Among 9 films that contain cadmium, one with an electron affinity of 4.55 eV, within 0.04 eV, is sought. Candidates are calculated one at a time with MS2 in VASP. Geometries come from a prior relaxation with PBE. Earlier calculations give the band gap of each candidate, as listed below.

```
candidate,crystal structure,film,band gap (eV)
CdSbS2Cl(001),Pnma,19.2 Å,1.05
CdSe(110),–,"13 Å, Se at the surface",1.39
Cd2TeSe(11-20),P3m1,4.5 Å,2.38
CaCd2As2(11-20),P-3m1,4.5 Å,1.19
MgZnCd2Te4(010),Cm,11.5 Å,1.85
CdTe(110),zinc blende,11.7 Å,1.49
Cd3TeSe2(110),–,"13 Å, Te at the surface",1.10
Cd3Se2S(110),–,"13 Å, S at the surface",1.37
Cd5Se2S3(11-20),R3m,4.3 Å,2.27
```

Among films that contain cadmium, a larger band gap mostly goes with a smaller electron affinity, according to earlier results. The choice of candidate follows this. The search starts with MgZnCd2Te4(010), which gives 3.69 eV. The result is too low. Next is CdSbS2Cl(001), whose band gap is smaller at 1.05 eV, and it gives 4.53 eV. Its result matches the target of 4.55 eV within the tolerance, and the search stops after two runs.